# Which crystal to pick among mercury-doped crystals that contain oxygen for a target substitution energy

We looked for a crystal among 13 mercury-doped crystals that contain oxygen whose substitution energy is 2.39 eV, within 0.10 eV, calculating one candidate at a time using MACE-MPA-0 in MACE.

The change in volume per atom of each candidate is known from earlier calculations and listed below.

```
candidate  crystal structure                      defect  change in volume (%)
Ga2InCuO4              P-6m2  Hg-doped, cell of 32 atoms                 4.136
NaLiNb2O6                 R3  Hg-doped, cell of 40 atoms                 2.133
ScGa2InO6                 R3  Hg-doped, cell of 40 atoms                 0.971
Li2TaNbO6                 R3  Hg-doped, cell of 40 atoms                 3.296
La2AlGaO6                R-3  Hg-doped, cell of 40 atoms                 4.134
CdO                rock salt  Hg-doped, cell of 32 atoms                 0.785
NaBiO3                   R-3  Hg-doped, cell of 30 atoms                 0.570
ScGaCu2O4              P-3m1  Hg-doped, cell of 32 atoms                 4.616
ScInO3                   R32  Hg-doped, cell of 40 atoms                 1.285
Na2Be2O3              P2_1/c  Hg-doped, cell of 28 atoms                 3.161
AlGaO3                   R3c  Hg-doped, cell of 40 atoms                 2.906
AlGaIn2O6              P-6m2  Hg-doped, cell of 30 atoms                 1.492
CaAl2O4               P2_1/m  Hg-doped, cell of 56 atoms                 3.467
```

Among mercury-doped crystals that contain oxygen, a larger change in volume per atom has mostly gone with a higher substitution energy in earlier results, and the search uses this. First in line is Hg-doped ScGa2InO6. Its substitution energy is 3.80 eV. Above the target, so the search turns to a smaller change in volume per atom. For Hg-doped NaBiO3, with a change in volume per atom of 0.570 %, the result is 2.32 eV. That matches the target of 2.39 eV, and the search ends with this crystal.